Goal of this workflow: a mean nearest-neighbour distance of 2.406 Å (within 0.030 Å) for SiGe (zinc blende), reached by adjusting the share of Ge replaced by C. Each run is a PBE+D2 calculation in Quantum ESPRESSO. You can choose from 0, 25, 50, 75 and 100 %. Other settings cannot be run.

Our first setting is 100 %, which gives 1.885 Å. With the first run at the end of the range already too low, every remaining candidate lies on one side. The workflow picks 50 % and obtains 2.064 Å. We are getting closer but are not there yet, so we continue to 25 % and obtain 2.141 Å. We keep going the same way, now to 0 %, since the last step did not reach the target. The result is 2.386 Å. This is within the tolerance of the target, so the search stops here.